Which of 11 crystals of space group R32 has a band gap of 4.021 eV (tolerance 0.100 eV)? Candidates are evaluated sequentially with PBE in Quantum ESPRESSO. The formation energy of the candidates, known from previous calculations, is listed below.

| candidate | formation energy (eV/atom) |
|---|---|
| SrHfTi2O6 | -2.91 |
| BaSc2SnO6 | -2.64 |
| LaLu2YO6 | -3.48 |
| Mg5Au | -0.20 |
| InBiO3 | -1.31 |
| NaLiTa2O6 | -2.65 |
| RbLiTa2O6 | -2.55 |
| KLiTa2O6 | -2.62 |
| LaGa2BiO6 | -2.03 |
| Ba3Al3SiGe2 | -0.45 |
| Ag5Bi | 0.06 |

Among crystals of space group R32, previous calculations indicate that those with a higher formation energy mostly have a smaller band gap, which is used to select the next candidate. The first calculation, for LaGa2BiO6, yields 2.388 eV. The last value lies below the target. Moving to a lower formation energy, LaLu2YO6 (-3.48 eV/atom) is calculated, and 4.016 eV is obtained. This is the crystal that was sought, and the search ends.